Determining the share of As replaced by P that yields a target lattice parameter c in FeAs2 (Pnnm)

For FeAs2 (Pnnm), the share of As replaced by P is to be found at which the lattice parameter c equals 2.883 Å within 0.002 Å. To this end, a series of calculations is performed in Quantum ESPRESSO 7.5 with PBE. Runs were possible at 0, 6.25, 12.5 and 25 % only, and the discussion below is confined to these settings.

The search begins at 0 %, where the result is 2.892 Å. The value obtained at the extreme setting used first is too high. This leaves only the settings on one side to be examined, beginning with 6.25 %, for which the calculation gives 2.883 Å. The deviation from the target is within the tolerance. The search is accordingly complete after two runs.